At what share of Sn replaced by Ge does the lattice parameter c of SnC (wurtzite) come to 5.50 Å (within 0.02 Å)? To find out, we ran LDA calculations in GPAW 26.7.0. The available settings are 0, 16.7, 50, 83.3 and 100 %, and no others can be run.

The first run, at 0 %, gives 5.76 Å.
With the first run at one end of the range and its value too high, the remaining choices all lie on one side. Running 50 % gives 5.51 Å.
This falls inside the tolerance, so the search is finished.